# Screening crystals of three elements by refractive index

The question is which of 11 crystals of three elements has a refractive index of 1.571, within 0.030. We calculate the refractive index one candidate at a time with PBEsol in VASP 6.6.1. We already have the band gap of every candidate from earlier calculations. The table sums it up.

```json
[
  {"candidate": "Y2InN3", "structure": "Immm", "band gap (eV)": 1.190},
  {"candidate": "Rb4ICl3", "structure": "Pm-3m", "band gap (eV)": 4.318},
  {"candidate": "CaClF", "structure": "P4/nmm", "band gap (eV)": 5.517},
  {"candidate": "NaCO2", "structure": "P2_1/c", "band gap (eV)": 3.308},
  {"candidate": "AlGa3O6", "structure": "R3", "band gap (eV)": 3.295},
  {"candidate": "Ca6GeO8", "structure": "Fm-3m", "band gap (eV)": 2.715},
  {"candidate": "TiSiO4", "structure": "I-4", "band gap (eV)": 4.095},
  {"candidate": "Mg4TeS3", "structure": "Cm", "band gap (eV)": 1.817},
  {"candidate": "LiGaO2", "structure": "Pna2_1", "band gap (eV)": 3.258},
  {"candidate": "Ba2MgS3", "structure": "P-3m1", "band gap (eV)": 1.859},
  {"candidate": "HfSiO4", "structure": "Pmmm", "band gap (eV)": 1.890}
]
```

The choice is guided by earlier results for crystals of three elements, where a larger band gap usually came with a lower refractive index.

First up is TiSiO4, with a refractive index of 1.612. Too high. Next is Rb4ICl3, whose band gap is larger at 4.318 eV, and it gives 1.580. The search is done, since this crystal is the match. Total: two runs.